# The longitudinal speed of sound of crystals that contain gallium and a search for a set value

The task is to find which of 10 crystals that contain gallium has a longitudinal speed of sound of 5.1 km/s, to within 0.2 km/s. We work through the candidates one by one. The calculations use SevenNet-l3i5 in SevenNet.

For each candidate, the mean atomic mass is known in advance. The values are listed here.

| candidate | mean atomic mass (u) |
|---|---|
| Al2GaInTe3Se (Immm) | 88 |
| Y3GaCu4O8 (C2/m) | 45 |
| Al2Ga2InSb5 (C2) | 92 |
| AlGaCdTe4 (I-4) | 103 |
| AlGa4InSb6 (P3m1) | 96 |
| AlGa3Au2 (Pn-3m) | 105 |
| AlGaIn2Se6 (R3) | 80 |
| AlGa4InN6 (Cm) | 42 |
| NbGaO4 (P2/c) | 38 |
| GaAlP2 (P-4m2) | 40 |

I used a trend from earlier results for crystals that contain gallium. In these, a higher mean atomic mass mostly comes with a lower longitudinal speed of sound.

For AlGa3Au2, the first candidate, we get 3.1 km/s. Since the result is too low, we look for a lower mean atomic mass. AlGaIn2Se6 has 80 u. Its result is 3.7 km/s. The result is below the target. The next candidate should have a lower mean atomic mass. We choose Y3GaCu4O8, at 45 u. It gives 5.6 km/s. At this point no candidate is left to try in the expected range. The search rule and the earlier results put the mean atomic mass of the wanted crystal between 45 u and 80 u. The closest we found was Y3GaCu4O8, at 5.6 km/s. The search ends without a crystal that fits.